Which strain along [0001] under uniaxial stress gives Ta2CN (P-6m2) a Fermi velocity of 3.820 ×10⁵ m/s? A deviation of up to 0.010 ×10⁵ m/s is accepted. The Fermi velocity is calculated with PBEsol in FLEUR. Before these calculations, each structure was relaxed with PBE. Only -1.2, 0, +1.2 and +2.4 % are open to calculation.

A first calculation at 0 % gives 3.898 ×10⁵ m/s. The result lies above the target. Which way to move is not yet clear, so a second run follows at +2.4 %. It gives 3.773 ×10⁵ m/s. By a linear estimate, the target lies at about +1.5 %. The closest available setting is +1.2 %, and it gives 3.826 ×10⁵ m/s. The target is 3.820 ×10⁵ m/s, and this result lies within the tolerance. We stop here.